### The biaxial strain in the (001) plane at which TiTaSi4 (P2_1/m) reaches a given volume per atom

Target: a volume per atom of 14.167 Å³ for TiTaSi4 (P2_1/m), within 0.020 Å³. Variable: biaxial strain in the (001) plane. Method: PET-OMAD-S in UPET. Runs can be made only at -1, -0.5, 0, +0.5 and +1 %. Settings in between cannot be run.

Start at 0 %. Result: 14.238 Å³. Because stretching a crystal usually gives it more volume and the current value is too high, the next setting to try is -0.5 %. This yields 14.158 Å³. That meets the tolerance, and the search stops after two runs.